Goal: pick, from 12 films with (110) faces, a crystal with an electron affinity of 3.45 eV within 0.10 eV. The electron affinity comes from PBEsol+D3(BJ) runs in GPAW 26.7.0, one candidate at a time. The structures are relaxed with PBE first and then used as they are.

Earlier calculations give the band gap of each candidate, as listed below.

| candidate | crystal structure | film | band gap (eV) |
|---|---|---|---|
| BAs(110) | zinc blende | 20.4 Å | 0.3 |
| ZnO(110) | zinc blende | 9.8 Å | 1.1 |
| GaAgSe2(110) | I-42d | 8.6 Å | 1.3 |
| Sn(110) | diamond | 4.7 Å, H-capped | 1.3 |
| BaCl2(110) | – | 10 Å, Ba at the surface | 4.8 |
| CdTe(110) | – | 12 Å, Te at the surface | 1.2 |
| Cd5Te3S2(110) | – | 12 Å, S at the surface | 0.8 |
| InCuSe2(110) | I-42d | 6.2 Å | 0.8 |
| ZnSe(110) | zinc blende | 14.2 Å | 1.5 |
| Hg3TeSe2(110) | – | 7 Å, Se at the surface | 0.5 |
| BaCaCl4(110) | – | 10 Å, Ca at the surface | 4.3 |
| BaPbCl4(110) | – | 10 Å, Pb at the surface | 3.5 |

For films with (110) faces, earlier results link a larger band gap to a smaller electron affinity in most cases, and the search follows this trend. The first calculation, for BaCaCl4(110), returns an electron affinity of 2.22 eV. The result falls short of the target. We move to a smaller band gap and take ZnSe(110) (1.5 eV), which yields 4.18 eV. Too high. The next choice is BaPbCl4(110), with a larger band gap of 3.5 eV, and it returns 3.36 eV. That value meets the target, which identifies this crystal and ends the search.